The task is to find the thickness of a film with (001) faces at which Au (fcc) has a mean nearest-neighbour distance of 2.903 Å, to within 0.001 Å. The calculations use PBE in Quantum ESPRESSO. Calculations are available only at the following settings: 4.2, 6.2, 8.3 and 10.4 Å.

A first calculation at 8.3 Å yields 2.917 Å. That lies too high. To learn which way the value moves, a second run is made at 6.2 Å. It gives 2.916 Å. The last step went the right way but not far enough, so the next run goes further, to 4.2 Å. It gives 2.903 Å. This is within the tolerance, so the search ends here.